At which biaxial strain in the (110) plane does the density of HfCoNiSi2 (I-4m2) come to 8.427 g/cm³, within 0.020 g/cm³? Calculations with PET-OMat-S, run in UPET 0.3.1, are used to settle this. No runs can be made between the listed settings, which are 0, +1.2, +2.4 and +3.6 %.

A first calculation at 0 % yields 8.706 g/cm³. The value obtained so far is too high. Because stretching a crystal usually lowers its density, the search moves to +2.4 %, which gives 8.439 g/cm³. This meets the target within the allowed tolerance, and the search ends with two runs in total.